Question: which of 10 films that contain selenium has an electron affinity of 3.42 eV, within 0.04 eV? We calculate the electron affinity with AM05 in SIESTA 5.4.2, one candidate at a time. Structure relaxation was done separately, with PBEsol.

The table lists the band gap of every candidate, taken from earlier calculations.

| candidate | crystal structure | film | band gap (eV) |
|---|---|---|---|
| SnSe(110) | – | 8 Å, Se at the surface | 0.700 |
| BiSeCl(001) | Pnma | 15.0 Å | 1.682 |
| Ba2Mn2Se2OF2(100) | I4/mmm | 4.2 Å | 0.482 |
| BaAg2SnSe4(010) | I222 | 3.7 Å | 2.044 |
| ZrGeSeO3(001) | – | 10 Å, Se at the surface | 0.299 |
| Cd2Hg2Te3Se(11-20) | P3m1 | 4.5 Å | 2.154 |
| YInTeSe(11-20) | R3m | 4.2 Å | 1.762 |
| Pb3Te2Se(110) | I4/mmm | 6.3 Å | 1.042 |
| Ge2SnSe3(11-20) | P3m1 | 8.0 Å | 0.770 |
| Sn2SeS(110) | – | 8 Å, S at the surface | 0.717 |

Earlier results on films that contain selenium link the two properties. Where the band gap is larger, the electron affinity is mostly smaller, and this guides which candidate to try.

Starting with BiSeCl(001), we get an electron affinity of 4.15 eV. Since that is too high, we pick a crystal with a larger band gap, namely Cd2Hg2Te3Se(11-20) at 2.154 eV. It gives 3.23 eV. Linear estimate from the last two results: a band gap of about 2.057 eV. The closest remaining candidate is BaAg2SnSe4(010) (2.044 eV). Result: 3.44 eV. This crystal meets the condition, and the search ends here.